## Finding the pressure that gives CoNiSiGe (Pmmm) a set lattice parameter c

Using MACE 0.3.16 with MACE-MPA-0, we change the pressure for CoNiSiGe (Pmmm) until its lattice parameter c lies within 0.003 Å of 4.021 Å. Only 0, 3, 6, 9 and 12 GPa are available as settings for the runs.

The run at 0 GPa comes first and returns 4.028 Å.

The current result is too high. Because pressure usually shortens the lattice parameters, the step goes to 3 GPa. It gives 4.019 Å. That meets the target 4.021 Å within the tolerance. Search complete after two runs.